# Screening films with (110) faces by electron affinity

The search covers 14 films with (110) faces and seeks an electron affinity of 3.3 eV, within 0.1 eV. Each step is one HSE06@PBE calculation in GPAW. Before these calculations, each structure was relaxed with PBEsol.

Table: band gap for each candidate, from earlier calculations.

| candidate | crystal structure | film | band gap (eV) |
|---|---|---|---|
| GaAs(110) | zinc blende | 8.0 Å | 1.58 |
| SiGe(110) | zinc blende | 11.8 Å, H-capped | 1.56 |
| Na2HF(110) | P4/mmm | 9.4 Å | 4.52 |
| SrTe(110) | rock salt | 7.0 Å | 1.73 |
| Ge2N2O(110) | Cmc2_1 | 9.8 Å | 3.34 |
| TaBiO4(110) | I4_1/amd | 10.5 Å | 4.47 |
| CdSe(110) | – | 9 Å, Se at the surface | 2.15 |
| Si(110) | diamond | 5.8 Å, H-capped | 2.16 |
| MgZnO2(110) | P4/mmm | 6.4 Å | 2.89 |
| MgSiN2(110) | I-42d | 8.1 Å | 3.84 |
| ZrO2(110) | I4_1/amd | 7.1 Å | 5.22 |
| SnSeS(110) | – | 8 Å, S at the surface | 1.48 |
| Rb2Se3(110) | Cmc2_1 | 18.7 Å | 1.60 |
| ZnCl2(110) | I-42d | 5.8 Å | 5.80 |

In earlier results for films with (110) faces, band gaps and electron affinities mostly move in opposite directions. A larger band gap thus suggests a smaller electron affinity. The first candidate is Na2HF(110). Its electron affinity comes out as 0.7 eV. To raise the result, the next crystal has a smaller band gap: SnSeS(110), 1.48 eV, giving 4.9 eV. By a straight line through the last two points, the target lies near a band gap of 2.64 eV. MgZnO2(110), with 2.89 eV, comes closest and gives 2.9 eV. A linear estimate puts the target at a band gap of about 2.61 eV. Si(110), at 2.16 eV, is the nearest remaining candidate and gives 3.1 eV. The value falls short of the target, so the choice moves to a smaller band gap. SrTe(110) (1.73 eV) gives 2.5 eV. SrTe(110) does not follow the guide, as its result moved away from the target. So more than band gap matters, and the search continues. To raise the result, the next crystal has a smaller band gap: SiGe(110), 1.56 eV, giving 3.2 eV. This is the crystal sought, and the search stops here after six runs.